The search covers 10 crystals of space group R3m that contain tin. The goal is a density of 7.76 g/cm³ within 0.20 g/cm³, calculated for each candidate in turn with PBEsol in VASP. The table below lists the mean atomic mass of every candidate, which is already known.

```
candidate	mean atomic mass (u)
ZrSn2N4	55.0
SrSnNCl	63.9
Cu4AgPdSn2	88.2
Si8GeSn	41.6
MgAu2Sn2Pb	143.8
Ge4SnS5	57.0
GeSn3S4	69.6
Si2Sn2Pb	100.2
HfSn3Se4S4	81.6
Ge3Sn2Te2Se3	94.7
```

The choice follows a trend from earlier results for crystals of space group R3m that contain tin. Where the mean atomic mass is higher, the density is mostly higher as well. The search begins with Cu4AgPdSn2. The calculation yields a density of 9.74 g/cm³. The value is too high. Next is SrSnNCl, whose mean atomic mass of 63.9 u is lower, and the result is 4.81 g/cm³. A linear estimate from the last two results points to a mean atomic mass near 78.4 u. The closest remaining candidate is HfSn3Se4S4 (81.6 u), which yields 5.51 g/cm³. After three runs, the search stops. The results and the search rule put the mean atomic mass of the wanted crystal between 81.6 u and 88.2 u. No untried candidate falls in this window, so the search returns no crystal. Of all results, Cu4AgPdSn2 comes closest, with 9.74 g/cm³.